Using PBE in Quantum ESPRESSO 7.5, the minimum direct gap of TaNbO5 (P2_1/m) is calculated at several values of the strain along [010] under uniaxial stress until it comes to 2.10 eV, within 0.01 eV. Possible runs are restricted to the settings -2.4, -1.2, 0, +1.2 and +2.4 %.

The first run, at 0 %, gives 2.16 eV. This is too high, and one run does not show which way to go, so a second run is made at +1.2 %. It gives 2.10 eV. Since this lies within the tolerance, the setting is accepted and the search ends.